This search covers 12 crystals of four elements. The goal is an effective hole mass of 0.326 mₑ, within 0.060 mₑ. Candidates are calculated one at a time with PBE in the unnamed code. We start from known values. The table shows the band gap of each candidate, taken from earlier calculations.

| candidate | band gap (eV) |
|---|---|
| Cs2InTlCl6 (R3m) | 0.58 |
| MgPb4Te2Se3 (R3m) | 0.47 |
| Al2Ga3SbAs4 (Imm2) | 0.37 |
| AlGaAg2S4 (I-4) | 1.39 |
| Sc3GaIn2N6 (C2/m) | 0.35 |
| CdSnPb4Te6 (P-3m1) | 0.55 |
| Al3Ga3As4P2 (Cm) | 1.30 |
| ScAl3In2N6 (P3m1) | 0.81 |
| In2SiGeO7 (Imma) | 1.35 |
| AlGaWO6 (P-42_1m) | 1.38 |
| GaCd2CuS4 (I-42m) | 0.51 |
| Si2GeSn3C6 (Cm) | 1.08 |

We know something about crystals of four elements from earlier results. Their band gap and effective hole mass mostly rise together. So a candidate with a larger band gap likely has a larger effective hole mass. First comes Cs2InTlCl6. The calculated effective hole mass is 0.557 mₑ. The result is above the target. The next candidate should have a smaller band gap. We take GaCd2CuS4, whose band gap is 0.51 eV. It gives 0.382 mₑ. This is the crystal we were looking for. The search stops here.